The aim is to find, among 10 crystals that contain copper, a crystal whose Fermi velocity is 9.42 ×10⁵ m/s to within 0.30 ×10⁵ m/s. The Fermi velocity was computed with revPBE in Elk, one candidate at a time. Before these calculations, the structures were relaxed with a different method, PBEsol. The mean atomic mass of every candidate is known in advance and is listed below.

| candidate | mean atomic mass (u) |
|---|---|
| TiCu (P4/nmm) | 55.7 |
| Cu3Au (Cu3Au type) | 96.9 |
| Nb2CuRu (P4/mmm) | 87.6 |
| Al2Cu (antifluorite) | 39.2 |
| Al2NiCu (P4/mmm) | 44.1 |
| MgCuBi (half-Heusler) | 98.9 |
| Al2CuRu (P4/mmm) | 54.6 |
| Ti2CuRu (P4/mmm) | 65.1 |
| Al3Cu (Cu3Au type) | 36.1 |
| Al2Cu (I4/mmm) | 39.2 |

For crystals that contain copper, earlier results indicate that the Fermi velocity is mostly lower where the mean atomic mass is higher. The choice of candidates follows this trend. We started with TiCu, which gives 3.92 ×10⁵ m/s. This is too low, so the next candidate should have a lower mean atomic mass. We chose Al3Cu, with a mean atomic mass of 36.1 u, which gives 12.09 ×10⁵ m/s. A linear estimate from the last two results places the target near a mean atomic mass of 42.5 u. The closest remaining candidate is Al2NiCu, at 44.1 u, which gives 9.25 ×10⁵ m/s. This crystal is the one we were looking for, and the search ends here.